The question here is which pressure brings the band gap of C4S3Cl4 (P-1) to 1.406 eV, within 0.020 eV. We answer it with rVV10 calculations in the unnamed plane-wave code. Results can be obtained for 0, 1.5, 3 and 4.5 GPa and nothing in between.

We start at 3 GPa and get 1.269 eV.

That lies below the target. To see which way to go, a second run is made at 4.5 GPa, and it gives 1.205 eV.

On a straight line through the last two points, the target sits at about -0.2 GPa. The closest setting available is 0 GPa, with a result of 1.458 eV.

The linear estimate from the last two runs is about 0.9 GPa. The nearest setting to that is 1.5 GPa, and the run there gives 1.346 eV.

The target of 1.406 eV turns out to lie in a gap between two neighbouring settings, 0 GPa and 1.5 GPa. Neither result is within the tolerance, so no setting qualifies. The closer one is 0 GPa, with 1.458 eV, and a straight-line estimate between them places the target at about 0.7 GPa.